**Finding the biaxial strain in the (100) plane that gives Hg5TeS4 (I-4m2) the wanted volume per atom**

The question is simple to state: what biaxial strain in the (100) plane gives Hg5TeS4 (I-4m2) a volume per atom of 29.315 Å³, to within 0.050 Å³? Calculations with MACE-MPA-0 in MACE 0.3.16 provide the answer. For this question, I am limited to 0, +1, +2 and +3 %.

At 0 % the calculation gives 28.997 Å³. My result is too low at this point. Since stretching a crystal usually gives it more volume, the next setting should be +2 %. It gives 29.635 Å³.

The linear estimate from the last two runs puts the target at about +1.0 %. The nearest setting I can use is +1 %, and there I get 29.316 Å³. This result lies within the tolerance of the target value, so no further run is needed.

I collect every run described above in the following table, in the order in which they were made.

| strain (%) | volume per atom (Å³) |
|---|---|
| 0 | 28.997 |
| 2 | 29.635 |
| 1 | 29.316 |